Which of the crystals that contain iridium meets a density of states near the Fermi level target

The search covers 12 crystals that contain iridium. Sought: a density of states near the Fermi level of 0.56 states/eV per atom within 0.04 states/eV per atom, calculated with LDA in FLEUR, one candidate per run. Before these calculations, each structure was relaxed with PBEsol.

The table gives the known mean atomic mass of each candidate.

```
candidate   structure  mean atomic mass (u)
Al2Cd4AuIr        R3m                   112
Zr4Cu3Ir       P4/mmm                    93
NiIr5           P-6m2                   170
SrIrPb2O6       Fm-3m                    79
TaCoNiIr         Pmmm                   123
TaAlNiIr         P4mm                   115
NbRhIr2        P4/mmm                   145
Al2CuIr          P3m1                    77
Al3Ir            C2/m                    68
AgIrRuMo         P3m1                   124
AlCuIrRu         P4mm                    96
AgIrRu2          C2/m                   126
```

Guide for the search: in crystals that contain iridium, earlier results pair a higher mean atomic mass mostly with a higher density of states near the Fermi level.

First candidate: AlCuIrRu, with a density of states near the Fermi level of 0.86 states/eV per atom. A lower mean atomic mass should lower the result. Candidate Al2CuIr (77 u) gives 0.40 states/eV per atom. A linear estimate through the last two points gives a mean atomic mass of about 84 u. Candidate SrIrPb2O6 (79 u) is nearest and gives 0.57 states/eV per atom. That matches the target within tolerance. The search ends with this crystal.